A density of states near the Fermi level of 1.32 states/eV per atom, within 0.04 states/eV per atom, is sought among 11 films with (100) faces that contain ruthenium. Candidates are calculated one after another with PBE in Quantum ESPRESSO.

The following table shows the mean nearest-neighbour distance for each candidate, taken from earlier calculations.

| candidate | crystal structure | film | mean nearest-neighbour distance (Å) |
|---|---|---|---|
| CoNi3PtRu(100) | – | 13 Å, Ru at the surface | 2.5132 |
| SrHfRu2Ge2(100) | Pmn2_1 | 6.6 Å | 2.5709 |
| RuCS(100) | Pmn2_1 | 4.3 Å | 1.8372 |
| CoRuSi2(100) | P2_1 | 9.2 Å | 2.3156 |
| V2CoRuSi2(100) | Pmn2_1 | 7.4 Å | 2.3069 |
| Rh4Ru3(100) | C2/m | 13.4 Å | 2.6272 |
| RuWN(100) | P4/nmm | 7.1 Å | 2.2022 |
| TiRuO4(100) | Cmmm | 6.5 Å | 1.8894 |
| BaCuRuAs2(100) | I-4m2 | 4.1 Å | 2.5193 |
| RuMoN2(100) | Pnnm | 4.9 Å | 2.0702 |
| Fe2Ru(100) | Fmmm | 4.3 Å | 2.4153 |

Earlier results for films with (100) faces that contain ruthenium show that those with a larger mean nearest-neighbour distance mostly have a higher density of states near the Fermi level. This trend guided the choice of candidates.

1. The search begins with SrHfRu2Ge2(100), which gives 0.52 states/eV per atom.
2. This is too low. A crystal with a larger mean nearest-neighbour distance is next. This is Rh4Ru3(100), with a mean nearest-neighbour distance of 2.6272 Å. It gives 1.34 states/eV per atom.

This crystal is therefore the one sought.